**Search of crystals that contain sodium for a specified value of mean nearest-neighbour distance**

From a set of 9 crystals that contain sodium, a crystal with a mean nearest-neighbour distance of 2.1300 Å is sought, with a tolerance of 0.0500 Å. The mean nearest-neighbour distance is computed for one candidate at a time using LDA in GPAW. The known values of mean atomic mass for the candidates are given below.

```
candidate,structure,mean atomic mass (u)
NaPb3,Cu3Au type,161.1
Na2Te,antifluorite,57.9
NaPb,P4/mmm,115.1
Na4MgZn3As4,I-42m,51.0
NaNbO3,cubic perovskite,32.8
Na3LuY2S6,C2/m,51.2
NaSnN,P6_3mc,51.9
KNa2CuO2,I4mm,30.1
Na2Ag2SeS,P4mm,62.1
```

For crystals that contain sodium, previous results indicate that the mean nearest-neighbour distance is mostly larger where the mean atomic mass is higher. The next candidate is chosen on this basis.

The first candidate is Na2Ag2SeS, whose mean nearest-neighbour distance comes out as 2.7166 Å. As the result is too high, a candidate with a lower mean atomic mass is taken next. For KNa2CuO2 (30.1 u), the calculation gives 2.0750 Å. Fitting a straight line to the last two points gives a mean atomic mass of roughly 32.8 u for the target. Among the candidates left, NaNbO3, with 32.8 u, is closest. Its result is 2.1097 Å. The value agrees with the target of 2.1300 Å within the tolerance, so this crystal is the one being looked for.